The task is to find the pressure at which Zr2TiVS8 (P-3m1) has a volume per atom of 19.978 Å³. A deviation of 0.080 Å³ is allowed. Each run is a calculation with r2SCAN+D3(BJ), done in VASP 6.6.1. Only the following settings can be computed: 0, 1, 2 and 4 GPa.

At 0 GPa, the first calculation gives 20.463 Å³. We have a value that is too high. It is known that pressure lowers the volume per atom. This points to 1 GPa as the next setting. That run gives 19.930 Å³. The result lies within the tolerance. We are done after two runs.